### Searching crystals of space group R-3 for a wanted band gap

The search runs over 13 crystals of space group R-3. The target band gap is 2.739 eV, within 0.100 eV. One candidate at a time gets an mBJ calculation in VASP. All structures had already been relaxed with r2SCAN. The values here were calculated on those structures. Before any run, we have the mean atomic mass of each candidate. It is listed below.

| candidate | mean atomic mass (u) |
|---|---|
| MnGeO3 | 35.11 |
| CaHgC2O6 | 36.07 |
| Mg6WTeO12 | 32.46 |
| CsAlC2O6 | 27.99 |
| SiSn3O8 | 42.68 |
| WSeO6 | 44.85 |
| CaSnO3 | 41.36 |
| LuScO3 | 53.58 |
| NaBiO3 | 55.99 |
| InTlB2O6 | 43.68 |
| AlInO3 | 37.96 |
| MnSnO3 | 44.33 |
| Mg6TeSO12 | 24.87 |

We can lean on earlier results for crystals of space group R-3. In those, the band gap is mostly smaller where the mean atomic mass is higher. So we pick candidates with that in mind.

Take MnSnO3 first. It gives 1.817 eV.

Below target. We go to AlInO3, with its lower mean atomic mass of 37.96 u, and get 4.441 eV.

A linear estimate from the last two points says the mean atomic mass should be about 42.09 u. The closest remaining candidate is SiSn3O8, with 42.68 u. Its result is 2.680 eV.

That is close enough to the target. This crystal is the one, and it took three runs to find.